The goal is an elastic constant C44 of 83.9 GPa, to within 5.0 GPa, among 11 crystals that contain carbon. Candidates are calculated one after another with PET-MAD-S 1.6 in UPET. The formation energy of each candidate is known from earlier calculations:

```
candidate  structure  formation energy (eV/atom)
AlMoC           P31m                       -0.01
LuYP4C4         P4/m                        0.23
Ta2CS       P6_3/mmc                       -0.89
HfWC            P3m1                       -0.49
Si4Ge5C          R3m                        0.25
In2CS           P3m1                        0.09
Nb2VCN2         P3m1                       -1.03
ZrTiC2        P6_3mc                       -0.53
TiWPC          P-6m2                       -0.70
Al5PC3        P6_3mc                       -0.25
TaV2Si3C6       P3m1                       -0.15
```

Among crystals that contain carbon, a higher formation energy has mostly gone with a lower elastic constant C44 in earlier results, and the search uses this.

The calculation for Si4Ge5C, the first candidate, yields 49.4 GPa. The result is below the target. We move to a lower formation energy and take AlMoC (-0.01 eV/atom), which gives 83.6 GPa. It meets the target 83.9 GPa, and the search ends with this crystal.